Biaxial strain in the (001) plane as a handle on the density of TaNbO5 (P2/m)

We look for the biaxial strain in the (001) plane at which TaNbO5 (P2/m) has a density of 6.144 g/cm³, within 0.008 g/cm³, using PET-MAD-S 1.6 in UPET 0.3.1. We can run the calculations at -1.5, -0.75, 0, +0.75 and +1.5 %, and at no other settings.

At 0 %, the first result is 6.083 g/cm³. The value so far is too low. Since stretching a crystal usually lowers its density, the next run uses -1.5 %, which gives 6.148 g/cm³. This is within the tolerance, so the search ends here.